**On the ionisation energy of films that contain aluminium and the search for a target value**

Among 9 films that contain aluminium, we seek one with an ionisation energy of 6.07 eV within 0.08 eV. The ionisation energy is calculated for one candidate at a time with r2SCAN in VASP 6.6.1. Prior to these calculations, all structures had been relaxed using LDA. The following table gives the band gap of the candidates, taken from previous calculations.

| candidate | crystal structure | film | band gap (eV) |
|---|---|---|---|
| Al2AsP(11-20) | P3m1 | 3.9 Å | 2.433 |
| AlInAsP(11-20) | R3m | 10.1 Å | 1.133 |
| AlGaSbAs(11-20) | P3m1 | 8.3 Å | 1.299 |
| NaAlSi(100) | P4/nmm | 4.1 Å | 0.576 |
| AlSb(110) | zinc blende | 10.8 Å | 0.714 |
| ScAlN2(110) | P4/mmm | 12.8 Å | 1.593 |
| AlGa4As3P2(11-20) | R3m | 7.8 Å | 1.312 |
| Al5InSb6(10-10) | P31m | 19.6 Å | 1.106 |
| GaAl3As4(010) | Cm | 6.0 Å | 1.213 |

For films that contain aluminium, prior data suggest that the band gap and the ionisation energy rise together: a larger band gap mostly coincides with a higher ionisation energy. This relation is used to guide the search.

The search starts with GaAl3As4(010), which gives 5.66 eV. With the result too low, AlGa4As3P2(11-20) is selected for its larger band gap (1.312 eV). Its calculated value is 5.40 eV. The result for AlGa4As3P2(11-20) moved away from the target, contrary to the rule of thumb, indicating that the band gap is not the only factor. The search continues. With the result too low, ScAlN2(110) is selected for its larger band gap (1.593 eV). Its calculated value is 3.66 eV. For ScAlN2(110), the value departed from the target against expectation, so the band gap alone does not determine the outcome. The search proceeds nonetheless. With the result too low, Al2AsP(11-20) is selected for its larger band gap (2.433 eV). Its calculated value is 6.08 eV. Its result meets the target of 6.07 eV, so this is the crystal that was looked for.